The band gap of FeSbO2F2 (C2/c) depends on the biaxial strain in the (001) plane. Runs with HSE06 in VASP 6.6.1 are used to find where it comes to 2.15 eV, within 0.01 eV. The structures used here come from an earlier relaxation with r2SCAN. Runs can only be done at -1.6, -0.8, 0, +0.8 and +1.6 %. Nothing in between is available.

At 0 %, the first calculation yields 2.25 eV. The value is above the target. To find the direction, a second run is made at −0.8 %, giving 2.31 eV. A straight line through the two latest runs crosses the target at about +1.33 %. The run at +1.6 %, nearest to this, gives 2.15 eV. That is close enough to the target of 2.15 eV, so the search stops here after three runs.